The aim here is to find the pressure at which the volume per atom of ReMoS4 (P-6m2) equals 16.455 Å³ to within 0.080 Å³. The calculations use PBE+D3(BJ) as implemented in VASP 6.6.1. Calculations are available only at 0, 2, 4 and 8 GPa.

At 8 GPa, the starting point, the value is 15.365 Å³.

It is known that pressure lowers the volume per atom. Given a result that is too low, the search continued with 4 GPa, which gave 16.022 Å³.

A straight line through the previous two results crosses the target at about 1.4 GPa. Taking the nearest available setting, 2 GPa, yields 16.444 Å³.

This meets the target 16.455 Å³ within the tolerance, and no further run is needed.